This page records a search for the biaxial strain in its plane that gives Ge2BiSb3Te8 (single layer) a band gap of 0.380 eV, within 0.010 eV. All runs were made with r2SCAN in VASP 6.6.1. Only the settings 0, +0.75, +1.5 and +2.25 % can be used for the runs.

A starting run at 0 % yields 0.525 eV.

Too high a value was returned by the first run, made at an extreme setting. This left settings on a single side, of which +1.5 % was taken next. It gave 0.381 eV.

With this, the target of 0.380 eV is met within the tolerance, and the search is ended.